Selecting one of the crystals that contain aluminium by its band gap

Out of 11 crystals that contain aluminium we seek one whose band gap is 2.99 eV to within 0.20 eV, computing the band gap for one candidate at a time with revPBE in FLEUR. Lattice and atomic positions were taken from an earlier relaxation carried out with PBE. The following table lists the candidates with their mean atomic mass, which is known beforehand.

| candidate | structure | mean atomic mass (u) |
|---|---|---|
| ScAlN2 | I4_1/amd | 24.99 |
| Y2ScAlN4 | P2/m | 38.22 |
| MgZrAl2O6 | R32 | 26.55 |
| Al4Co2NiPt | P4/mmm | 59.95 |
| GaAlN2 | Pmc2_1 | 31.18 |
| Sc5Al3N8 | P2/m | 26.11 |
| GaAlN2 | R3m | 31.18 |
| AlCo | CsCl type | 42.96 |
| AlInO3 | R3c | 37.96 |
| ScAlO3 | R-3c | 23.99 |
| ScAlIn2N4 | P2/m | 44.70 |

For crystals that contain aluminium, earlier results suggest that the mean atomic mass and the band gap mostly move in opposite directions. Candidates with a higher mean atomic mass are therefore expected to have a smaller band gap.

The first candidate is AlInO3, with a band gap of 2.35 eV. Because the last result falls short of the target, GaAlN2 (Pmc2_1) is taken next for its lower mean atomic mass of 31.18 u. Its result is 2.87 eV. The result matches the target of 2.99 eV within the tolerance, and this crystal is the one sought. The search ends after two runs.